We search 8 crystals with the rock-salt structure for one with a band gap of 6.5 eV, within 0.2 eV. Each candidate is calculated separately with r2SCAN0 in VASP 6.6.1.

Each candidate's mean atomic mass is given here:

| candidate | mean atomic mass (u) |
|---|---|
| CaO | 28.0 |
| KF | 29.0 |
| NaCl | 29.2 |
| BaTe | 132.5 |
| KBr | 59.5 |
| AgBr | 93.9 |
| CaSe | 59.5 |
| KI | 83.0 |

Earlier results for crystals with the rock-salt structure show that a higher mean atomic mass mostly goes with a smaller band gap. This guides the choice. The search begins with AgBr. The result is 3.1 eV. This is too low, so we pick a crystal with a lower mean atomic mass: KF, at 29.0 u. It gives 9.4 eV. The value is above the target. We move to a higher mean atomic mass and try KI (83.0 u), which gives 6.0 eV. The value is below the target. We move to a lower mean atomic mass and try KBr (59.5 u), which gives 6.7 eV. This crystal fits, and the search is done after four runs.